A target longitudinal speed of sound among crystals of space group P-43m

The task is to find, among 8 crystals of space group P-43m, a crystal whose longitudinal speed of sound is 8.4 km/s within 0.2 km/s. The calculations use LDA in Quantum ESPRESSO. They are done one candidate at a time.

The volume per atom of every candidate is known from earlier calculations. Here they are.

| candidate | volume per atom (Å³) |
|---|---|
| Zn4Te3Se | 25.638 |
| Al4As3P | 21.762 |
| Zn4TeSe3 | 22.893 |
| Al4AsP3 | 20.594 |
| Al4SbAs3 | 23.821 |
| Al4Sb3As | 26.839 |
| Si3C5 | 8.943 |
| Al4P3N | 16.922 |

The trend holds within crystals of space group P-43m. Earlier results link a larger volume per atom to a lower longitudinal speed of sound in most cases. So the volume per atom guides the choice.

We start with Al4SbAs3. The result is 5.5 km/s. Below the target, so we move to a smaller volume per atom. Al4P3N (16.922 Å³) yields 8.4 km/s. That crystal meets the target of 8.4 km/s. The search ends after two runs.